### Ga2O3 (C2/m): adjusting the share of Ga replaced by Al to reach a set band gap

Using CP2K and PBE, we search for the share of Ga replaced by Al at which Ga2O3 (C2/m) reaches a band gap of 2.35 eV within 0.10 eV. Calculations are available only at the following settings: 0, 25, 50, 75 and 100 %.

The first run, at 100 %, gives 4.43 eV. Our first choice was an extreme setting, and it produced a value that is too high. Only one side of the range is left to search. Running 50 % gives 3.02 eV. The linear estimate from the last two runs is about 26 %. Taking the nearest setting, 25 %, we find 2.29 eV. This is within the tolerance, so the search ends.